The aim is a mean nearest-neighbour distance of 2.7893 Å for KMgP (P4/nmm), within 0.0040 Å. The biaxial strain in the (110) plane required is searched for with PBEsol in VASP 6.6.1. Calculations are available for -4.5, -3, -1.5 and 0 % only.

Starting at 0 %, a value of 2.8766 Å is obtained. It is known that stretching a crystal usually moves its atoms apart. As the current value is too high, -3 % is run next and gives 2.8185 Å. The target is estimated at about -4.5 % by a straight line through the last two points. A run at -4.5 %, the nearest available setting, gives 2.7876 Å. The target of 2.7893 Å is met within the tolerance, and the search is stopped.

The runs are summarised in the following table, in the order in which they were carried out.

```
strain (%)  mean nearest-neighbour distance (Å)
0                                        2.8766
-3                                       2.8185
-4.5                                     2.7876
```